This search determined the share of Ge replaced by Si at which the band gap of Ge3N4 (P6_3/m) equalled 4.212 eV within 0.100 eV, using PBE in Quantum ESPRESSO 7.5. At no setting other than 0, 33.3, 50, 83.3 and 100 % was a run possible.

Starting at 33.3 %, the calculation returned 2.672 eV. The value lay below the target. Since a single run gave no direction, a second was made at 0 %, giving 1.866 eV. A straight line through the last two runs reached the target at about 97 %. The nearest available setting, 100 %, gave 4.250 eV. The target of 4.212 eV was thereby met within the tolerance, and the search ended after three runs.

The runs described above are listed below in the order in which they were made.

| share replaced (%) | band gap (eV) |
|---|---|
| 33.3 | 2.672 |
| 0 | 1.866 |
| 100 | 4.250 |